## Crystals of space group Pmn2_1: selection by density

This section searches 10 crystals of space group Pmn2_1 for one with a density of 5.5 g/cm³ to within 0.3 g/cm³, calculating the density of each candidate in turn with rev-vdW-DF2 in CP2K.

For all candidates the mean atomic mass is available in advance, as listed below.

\begin{tabular}{lr}
\hline
candidate & mean atomic mass (u) \\
\hline
Al2AsP & 40 \\
RuAsP & 69 \\
Pd2SiSn & 90 \\
SiSnS2F2 & 41 \\
InPt2As & 145 \\
SrSiS2F2 & 36 \\
HgGeB2C & 61 \\
PdPtSi2 & 89 \\
Ag2SiSn & 91 \\
Mo2SeS3 & 61 \\
\hline
\end{tabular}

Among crystals of space group Pmn2_1, a higher mean atomic mass mostly goes with a higher density, according to earlier results. The choice of the next candidate follows this trend.

First, PdPtSi2 is calculated, giving 9.8 g/cm³.

Too high. Moving to a lower mean atomic mass, SiSnS2F2 (41 u) is calculated next and gives 3.3 g/cm³.

The result is too low. Mo2SeS3, with a higher mean atomic mass of 61 u, follows and gives 5.4 g/cm³.

This meets the target within the tolerance, and the search among the crystals ends here.